The target is an electron affinity of 4.482 eV, within 0.040 eV, among 11 films that contain silicon. Calculations with LDA in CP2K were done for one candidate at a time. Before these calculations, the structures were relaxed using a different method, PBEsol. For each of the candidates, the band gap is known from previous calculations. These values are given below.

```
candidate           crystal structure                    film  band gap (eV)
Si3Ge4C(010)                       Cm                   3.8 Å            0.5
Hg5Si2Ge3S5(11-20)                  –  9 Å, Si at the surface            0.5
Si4AsN3O2(110)                      –  9 Å, As at the surface            0.8
Si5Ge3C2(100)                    Imm2                   3.5 Å            0.7
Si3N4(0001)                    P6_3/m                   5.8 Å            2.5
SiPbC2(11-20)                    P3m1                   6.8 Å            0.2
NaScSi2O6(001)                   C2/c                  10.3 Å            2.1
SiGe2C(11-20)                    P3m1                   7.0 Å            0.2
MgSiO3(100)                      C2/m                  20.7 Å            3.0
SiGe3Sn2(11-20)                  P3m1         8.4 Å, H-capped            1.0
Si9C(100)                        Imm2                   3.7 Å            0.8
```

Earlier results for films that contain silicon show that those with a larger band gap mostly have a smaller electron affinity, and this was used to guide the choice of candidates.

For the first candidate, MgSiO3(100), the electron affinity is 3.826 eV. The value is below the target, so the next candidate has a smaller band gap. This is NaScSi2O6(001) (2.1 eV), which gives 3.776 eV. NaScSi2O6(001) gives a result further from the target, which goes against the rule of thumb and shows that the band gap is not all that counts. The search continues below. Since the result is too low, I moved to Si3Ge4C(010), whose band gap is smaller at 0.5 eV, and this gives 4.481 eV. Since this is within the tolerance, the search ended here with the crystal that was being looked for, having needed three runs.